This search seeks the biaxial strain in its plane for which the band gap of Bi2TeSeS (single layer) equals 1.14 eV within 0.01 eV. All runs are PBEsol calculations in the unnamed code. Only the settings -1.5, -0.75, 0, +0.75 and +1.5 % are available for calculation.

At 0 %, the first run yields 1.22 eV.

This is above the target. Since one run gives no direction, a second is made at +1.5 %. The result is 1.14 eV.

The target is met within the tolerance. The search ends with this run.